# Minimum direct gap of Si5Ge3 (Cmm2) as a function of strain along [010] under uniaxial stress

Si5Ge3 (Cmm2): vary strain along [010] under uniaxial stress until the minimum direct gap is 0.421 eV (tolerance 0.004 eV). Calculated with LDA using GPAW. Before the runs, all structures had been relaxed with r2SCAN. Runs are available only at -1.6, -0.8, 0, +0.8 and +1.6 %.

At 0 %: 0.404 eV. Value too low. Probe at −1.6 % to find the direction: 0.259 eV. Wrong way. Try +0.8 %: 0.413 eV. Continue further, to +1.6 %: 0.422 eV. This is within the tolerance around the target of 0.421 eV, so the search ends here after four runs.